At which biaxial strain in the (11-20) plane would the band gap of ZnO (wurtzite) come to 0.737 eV, within 0.001 eV? We answered this with PBE runs in GPAW. Only the settings -3, -1.5, 0, +1.5 and +3 % were accessible to the calculations.

The first run, at 0 %, gave 0.735 eV. Too low, with no direction known from one run: the next run was at -1.5 % and gave 0.737 eV. It was within the tolerance, so the search stopped there.